# Screening crystals with the cubic perovskite structure for a target effective electron mass

We search 10 crystals with the cubic perovskite structure for one with an effective electron mass of 0.294 mₑ (to within 0.020 mₑ), calculating candidates one by one with PBE in Quantum ESPRESSO.

Earlier calculations provide the following band gaps for the candidates.

| candidate | band gap (eV) |
|---|---|
| CsSrF3 | 6.281 |
| KCaF3 | 6.168 |
| RbPbBr3 | 1.769 |
| CsPbCl3 | 2.201 |
| PbZrO3 | 2.341 |
| KMgF3 | 6.966 |
| BaLiF3 | 6.665 |
| CsPbBr3 | 1.791 |
| TlPbI3 | 1.421 |
| CsPbI3 | 1.481 |

We are guided by a trend from earlier results for crystals with the cubic perovskite structure: a larger band gap mostly comes with a larger effective electron mass.

1. Our first calculation, for TlPbI3, yields 0.171 mₑ.
2. The value is too low, and PbZrO3, having a larger band gap of 2.341 eV, is therefore examined. It gives 0.281 mₑ.

With this result the crystal meets the target of 0.294 mₑ, and we stop after two runs.